The aim is the biaxial strain in the (0001) plane at which the volume per atom of LiAlO2 (R-3m) comes to 7.98 Å³, within 0.01 Å³. The runs use PBEsol in VASP. Calculations are available only at -1, -0.5, 0, +0.5 and +1 %.

Run one, at 0 %: 8.05 Å³. So far the result is too high. Because stretching a crystal usually gives it more volume, the search moves to −0.5 %. The result there is 7.98 Å³. Result: −0.5 %, giving 7.98 Å³, which meets the target after two runs.